Using mBJ in VASP, runs on SiO2 (Pna2_1) are made at several values of strain along [001] under uniaxial stress until the band gap comes to 8.68 eV, within 0.01 eV. The geometries were not relaxed in these calculations but taken from an earlier relaxation with PBEsol. No settings other than 0, +1.2, +2.4 and +3.6 % could be computed in this series.

The first run, at +1.2 %, gave 8.71 eV. The value exceeds the target, and one run alone does not indicate the direction. A second run at +2.4 % gave 8.68 eV. The result agrees with the target of 8.68 eV within the tolerance, so no further runs are needed. The search took two runs.